Here the aim is to find, among 12 crystals of space group Imm2 that contain phosphorus, one with a longitudinal speed of sound of 8.5 km/s, within 0.2 km/s. The calculations use PET-MAD-S 1.6 in UPET 0.3.1 and cover one candidate at a time.

For each candidate, the known mean atomic mass is listed below.

| candidate | mean atomic mass (u) |
|---|---|
| Al5As2P3 | 37.77 |
| Ga5As4P | 67.93 |
| AlGaBP3 | 33.41 |
| Al5P4N | 27.28 |
| Al6InAs6P | 54.09 |
| Al2GaSb2P | 66.36 |
| GaB2P3 | 30.71 |
| Ga2BP3 | 40.53 |
| In5Sb3P2 | 100.13 |
| Al4GaP4N | 31.56 |
| Ga5Sb3P2 | 77.58 |
| Al2GaBi2P | 95.44 |

The choice is guided by earlier results. For crystals of space group Imm2 that contain phosphorus, those with a higher mean atomic mass mostly show a lower longitudinal speed of sound. The search starts with AlGaBP3. It gives 7.7 km/s. The value is too low. So the search moves to a lower mean atomic mass. The next candidate is GaB2P3 (30.71 u), which gives 8.6 km/s. So this crystal meets the target of 8.5 km/s. The search stops.